**Screening crystals that contain zinc for a given volume per atom**

To find a volume per atom of 18.9 Å³, within 0.8 Å³, among 12 crystals that contain zinc, I ran PBE calculations in VASP for one candidate after another.

The candidates and their known mean atomic masses are as follows.

| candidate | mean atomic mass (u) |
|---|---|
| Zn2BeO3 (P-6m2) | 31.3 |
| MgZn3Te4 (P-4m2) | 91.4 |
| Zn2SnN3 (P-3m1) | 48.6 |
| Li2ZnO2 (P-1) | 22.3 |
| ZnSe (P-6m2) | 72.2 |
| Zn2Be3Se5 (Cm) | 55.3 |
| MgZn2TeSe2 (P3m1) | 73.4 |
| Zn2SiN2 (P6/mmm) | 37.4 |
| Zn2BeSe3 (P3m1) | 62.8 |
| Zn2W (cubic Laves) | 104.9 |
| Zn3Cl (Cu3Au type) | 57.9 |
| Zn6Bi (Pm-3m) | 85.9 |

The choice of the next candidate is guided by earlier results for crystals that contain zinc, in which a higher mean atomic mass mostly coincided with a larger volume per atom. The first candidate is MgZn3Te4, with a calculated volume per atom of 30.7 Å³. That is too high, so the next candidate should have a lower mean atomic mass: Zn2SnN3, at 48.6 u. It gave 11.2 Å³. Draw a straight line through the last two points. It reaches the target at a mean atomic mass of roughly 65.5 u. Zn2BeSe3, at 62.8 u, is the closest match left. It gives 21.6 Å³. A linear estimate from the last two results points to a mean atomic mass near 59.1 u. The closest remaining candidate is Zn3Cl, at 57.9 u, which gives 20.0 Å³. Since the result is above the target, I chose a crystal with a lower mean atomic mass, namely Zn2Be3Se5 (55.3 u), which gave 19.8 Å³. I have to report that the search did not turn up the crystal. From the data collected so far, and following the selection rule, its mean atomic mass ought to lie between 48.6 u and 55.3 u. No candidate that has not yet been tried sits in that window. For reference, the closest result was 19.8 Å³ for Zn2Be3Se5.